Among 10 films that contain phosphorus, a crystal with an ionisation energy of 5.47 eV, within 0.07 eV, is sought. Candidates are calculated one after another with LDA, using SIESTA. The geometries were not optimized with the present method. They had been relaxed with PBE in advance. For each candidate, the band gap has already been calculated. The values are as follows.

```
candidate        crystal structure                    film  band gap (eV)
Al2InP2N(11-20)               P3m1                   5.6 Å          0.573
Al2PN(11-20)                  P3m1                   3.5 Å          2.556
Al5As2P3(11-20)                R3m                   7.9 Å          1.232
In3As2P(11-20)                P3m1                   8.6 Å          0.924
Na2InCuP2(001)                   –  7 Å, Na at the surface          0.172
AlP(11-20)                wurtzite                  15.5 Å          1.810
Al6SbAs4P(010)                  Cm                  12.3 Å          0.855
Al2SbP(010)                     Cm                   4.1 Å          1.754
Ca4AsPI2(010)                 C2/m                   4.4 Å          1.802
In5AsP4(11-20)                 R3m                   4.2 Å          1.789
```

Among films that contain phosphorus, earlier results indicate that a larger band gap mostly goes with a higher ionisation energy. The search uses this as a guide.

The first calculation concerns Al2InP2N(11-20). Its ionisation energy comes out at 5.21 eV. Because the result lies below the target, the choice falls on a crystal with a larger band gap, namely Al6SbAs4P(010) (0.855 eV). The calculated value is 5.28 eV. Joining the last two results by a straight line places the target near a band gap of 1.620 eV. Among the candidates left, Al2SbP(010) (1.754 eV) is the closest, and its calculation yields 5.51 eV. The target is met by Al2SbP(010), with 5.51 eV, after three runs.